Target effective hole mass within crystals that contain hafnium

Which of these 15 crystals that contain hafnium has an effective hole mass of 3.27 mₑ, give or take 0.10 mₑ? We work through them one by one with PBE runs in CP2K. Before these calculations, all structures had been relaxed with r2SCAN. For a start, here is the band gap of each candidate from earlier calculations.

```
candidate	band gap (eV)
Zr3HfSe8 (Amm2)	0.4
HfSiS4 (I4_1/amd)	1.5
HfO2 (fluorite)	4.0
Ba3HfTi2O9 (P-3m1)	2.1
Hf3TiO8 (Pm-3m)	1.6
Zr3HfS8 (P1)	0.8
HfTi3O8 (P2)	2.7
Hf2SnPbO6 (Amm2)	2.3
Hf3SnO8 (Pm-3m)	0.5
Sc2HfGeO7 (Cm)	4.4
Zr2Hf4SiGeO16 (P-4m2)	3.9
Ba3Hf2TiO9 (P-3m1)	2.6
YHf2TaO8 (I-4)	3.9
Zr3HfSe8 (P1)	0.4
HfSiC2 (P6_3mc)	1.1
```

For crystals that contain hafnium, past results show band gap and effective hole mass mostly rising together: a larger band gap, a larger effective hole mass. That steers the search.

Zr3HfSe8 (Amm2) goes first and gives 0.26 mₑ. Too low, so we chose HfO2, with a larger band gap of 4.0 eV. It gives 0.73 mₑ. That falls short. Trying a larger band gap with Sc2HfGeO7 (4.4 eV) gives 3.22 mₑ. This one fits 3.27 mₑ within the tolerance, so the search ends here after three runs.